**Finding a target band gap among crystals that contain indium**

Sought here is a crystal among 13 crystals that contain indium with a band gap of 0.752 eV, within 0.040 eV. Values come from LDA in CP2K, one candidate at a time.

Listed below is the mean nearest-neighbour distance for each candidate, taken from earlier calculations.

| candidate | mean nearest-neighbour distance (Å) |
|---|---|
| GaIn2BiP2 (P3m1) | 2.49 |
| In4SbAsP2 (P-42m) | 2.59 |
| GaInAsP (Pm) | 2.43 |
| ScIn2BN4 (Cm) | 1.83 |
| Ga3In2As3P2 (Imm2) | 2.43 |
| ScAlGaInAs4 (Pm) | 2.49 |
| ScAl2InS6 (Cm) | 2.34 |
| In3SbP2 (P3m1) | 2.57 |
| Ga4InN5 (Imm2) | 1.95 |
| In2BiSb (P-4m2) | 2.82 |
| AlIn2SbP2 (I-4m2) | 2.51 |
| InBi (P4/nmm) | 3.07 |
| AlIn3S4 (I-42m) | 2.50 |

For crystals that contain indium, a larger mean nearest-neighbour distance has mostly gone with a smaller band gap in earlier results. The choice is guided by that.

The first candidate is InBi, and its band gap comes out as 0.000 eV.

Below target, so the search moves to a smaller mean nearest-neighbour distance: In3SbP2 at 2.57 Å gives 0.000 eV.

With the value too low, ScIn2BN4 is tried next for its smaller mean nearest-neighbour distance of 1.83 Å. Result: 0.750 eV.

The search ends here, after three runs: this crystal meets the target, 0.752 eV.